This section seeks the share of Ta replaced by Zr that brings the density of TaSi3C4 (P3m1) to 4.464 g/cm³ within 0.090 g/cm³, using a series of SevenNet-l3i5 calculations in SevenNet. The set of settings at which calculations were possible is limited to 0, 33.3, 66.7 and 100 %.

A first run is made at 33.3 %, giving 5.079 g/cm³. The value lies above the target. To establish the direction in which to proceed, a second run is made at 100 %, with the result 3.868 g/cm³. The last two results, joined by a straight line, indicate a setting of about 67 %. The next run uses the closest available value, 66.7 %, and gives 4.454 g/cm³. Since this agrees with the target of 4.464 g/cm³ to within the tolerance, the search concludes after three runs.